### Biaxial strain in the (100) plane and the density of Al4Ga2Sb3As3 (Cm)

Search log for Al4Ga2Sb3As3 (Cm): which biaxial strain in the (100) plane gives a density of 4.48 g/cm³, with a tolerance of 0.01 g/cm³? Each point is a PET-OMAD-S calculation in UPET. Available settings for the runs: -1.5, -0.75, 0, +0.75 and +1.5 %, and no others.

The search starts at 0 %, which gives 4.51 g/cm³.

Current result is too high, and stretching a crystal usually lowers its density. That points to +0.75 %, which comes out at 4.47 g/cm³.

Close enough to 4.48 g/cm³. Done after two runs.